# Density of KCu4S3 (P4/mmm) and the biaxial strain in the (001) plane required for a given value

The density of KCu4S3 (P4/mmm) is to be brought to 4.422 g/cm³, within 0.010 g/cm³, by adjusting the biaxial strain in the (001) plane. Each run is a MACE-MPA-0 calculation in MACE 0.3.16. Runs can be performed only at -2, -1, 0, +1 and +2 %.

The search begins at 0 %, which gives 4.522 g/cm³. It is known that stretching a crystal usually lowers its density. With the current value too high, the appropriate next setting is therefore +2 %, giving 4.420 g/cm³.

That result lies within the tolerance, and the search is complete. By interpolation between runs, the setting for exactly 4.422 g/cm³ is roughly +1.96 %.